For Nb3Ru2N5 (R-3m), the pressure was varied to bring the lattice parameter c to 35.1929 Å, within 0.0400 Å. Each run was a PET-OMat-S calculation in UPET 0.3.1. Calculations could be done only for the settings 0, 3, 6, 9 and 12 GPa, and no values between or beyond these were available.

I started at 0 GPa, which gave 35.6520 Å. At this point the value was too high. From physics, pressure usually shortens the lattice parameters. Following this, 3 GPa was run next and gave 35.4370 Å.

The last two runs, joined by a straight line, pointed to about 6.4 GPa. Since the nearest available setting was 6 GPa, the run was made there. It gave 35.2206 Å. As this was close enough to 35.1929 Å, the search was finished.